**Among crystals that contain cobalt, one crystal with the wanted transverse speed of sound**

Among 15 crystals that contain cobalt, a crystal is sought whose transverse speed of sound is 2.70 km/s, within 0.03 km/s. Each candidate is calculated in turn with EAM, using LAMMPS. The volume per atom of every candidate is known from previous calculations and is tabulated as follows.

| candidate | volume per atom (Å³) |
|---|---|
| Fe4CoNi5 (P4/mmm) | 11.25 |
| Fe2CoPd3 (Amm2) | 13.28 |
| CoNiPd2 (Cmmm) | 13.16 |
| CoCuAg (P3m1) | 13.69 |
| Co3Ag (P-6m2) | 12.78 |
| CoNiCuPd (Pmm2) | 12.35 |
| Fe4Co3 (R-3m) | 11.42 |
| FeCoNi2 (Pmma) | 11.15 |
| FeCo4Pd (Cm) | 11.87 |
| Co3NiCu4 (C2) | 11.41 |
| CoNiCu2 (R-3m) | 11.38 |
| CoNi2Pd (C2/m) | 12.13 |
| TiCoPtMo (F-43m) | 15.01 |
| Co3Pt2 (C2/m) | 12.46 |
| Fe3CoNi4Pd4 (Pmm2) | 12.63 |

Previous calculations on crystals that contain cobalt show a tendency for the transverse speed of sound to be lower when the volume per atom is larger, and this informs the selection.

1. The first candidate is Fe4Co3, whose transverse speed of sound comes out as 2.14 km/s.
2. This is too low, so a crystal with a smaller volume per atom is taken next: FeCoNi2, whose volume per atom is 11.15 Å³. It gives 2.72 km/s.

This crystal fulfils the requirement. No further candidates are examined.